Search over strain along [110] under uniaxial stress for a target volume per atom in GeSn (I-4m2)

At which strain along [110] under uniaxial stress does the volume per atom of GeSn (I-4m2) come to 22.75 Å³, within 0.02 Å³? This is determined by calculations with PET-OMAD-S in UPET. Runs can only be made at the following settings: 0, +1.2, +2.4 and +3.6 %.

The initial calculation is made at 0 % and returns 22.53 Å³. Status: the value is too low. It is known that stretching a crystal usually gives it more volume. Setting +2.4 % lies on the side this indicates, and its result is 22.76 Å³. That meets the target of 22.75 Å³ within the set tolerance, so no further runs are needed. Exactly 22.75 Å³ would correspond to about +2.30 %, by interpolation between runs.